## Searching over the share of Al replaced by Cu for a wanted transverse speed of sound in Al (fcc)

The aim is to find the share of Al replaced by Cu at which Al (fcc) has a transverse speed of sound of 2.520 km/s, to within 0.060 km/s. The runs use r2SCAN in the unnamed plane-wave code. Calculations can be done at 0, 25, 75 and 100 % and at no other setting.

The search begins at 25 %, with a result of 3.317 km/s. That is too high. One run alone does not tell which way to go, so the next is at 0 %. It gives 3.733 km/s. The linear estimate from the last two runs is about 73 %. The closest available setting is 75 %, and it gives 2.650 km/s. That was the right way, though not far enough. A run further on, at 100 %, gives 2.492 km/s. That meets the target. At 100 %, the value is 2.492 km/s, and the search took four runs. If exactly 2.520 km/s is wanted, interpolation between runs points to about 95.6 %.